At which biaxial strain in the (001) plane does the mean nearest-neighbour distance of FeCoB (Ima2) reach 2.1227 Å, within 0.0010 Å? Calculations with MACE-MPA-0 in MACE answer this. Only the settings -1.6, -0.8, 0, +0.8 and +1.6 % are available for a run, and the search stays within them.

We start at +1.6 % and obtain 2.1343 Å. The current result is too high. Since stretching a crystal usually moves its atoms apart, the next run moves to +0.8 %, which gives 2.1293 Å. A linear estimate gives about -0.26 %. Since 0 % is the nearest available setting, we run it and get 2.1234 Å. This meets the target of 2.1227 Å within the tolerance, after three runs in total.